The question here is at which biaxial strain in its plane the film height of HfIN (single layer) reaches 6.847 Å, within 0.009 Å, and calculations with PBEsol in GPAW 26.7.0 are used to answer it. The calculations, however, can be carried out only at the settings -2, -1, 0, +1 and +2 %, and the answer must therefore be sought among these values.

The first run, at 0 %, gives 6.895 Å. This is too high, and since a single run does not show which way to go, a second run is made at +2 %. It gives 6.802 Å.

A linear estimate from the last two results places the target at about +1.0 %, so the next run is made at +1 %, the closest setting available, and gives 6.848 Å. The value is within the tolerance, so the search stops at this point.